### Matching a wanted formation energy within crystals that contain tungsten

The goal is a formation energy of -1.984 eV/atom, within 0.080 eV/atom, found among 11 crystals that contain tungsten. The formation energy of each candidate is calculated in turn with PBEsol in CP2K 2026.2.

We have the mean nearest-neighbour distance for all candidates from earlier calculations. They are listed here.

```
candidate   structure  mean nearest-neighbour distance (Å)
AlCu2W         P4/mmm                               2.5597
ZrWO5              Pm                               1.8889
NbW2Si3Ge3       I4mm                               2.6588
WN            WC type                               2.1806
WAsO4          I4_1/a                               1.9099
V2WCN2             Pm                               1.9554
NbIr6W          P-6m2                               2.7090
W2SiGe          P-6m2                               2.5232
WS            WC type                               2.4654
HfTiW2Mo2        Imm2                               2.7806
WMo3           P2_1/m                               2.6246
```

Earlier results for crystals that contain tungsten show that those with a larger mean nearest-neighbour distance mostly have a higher formation energy. We use this to choose the next candidate.

We start with WN and get -0.386 eV/atom.

Since the result is too high, we turn to WAsO4, which has a smaller mean nearest-neighbour distance (1.9099 Å). It gives -1.449 eV/atom.

The last result sits above the target. Next comes ZrWO5, with its smaller mean nearest-neighbour distance of 1.8889 Å, and it gives -2.694 eV/atom.

The window for the mean nearest-neighbour distance is 1.8889 Å to 1.9099 Å, based on the results so far and the rule guiding the search. Checked against the untried candidates, it comes up empty. The nearest value we found was -1.449 eV/atom, for WAsO4. The search ends without a match.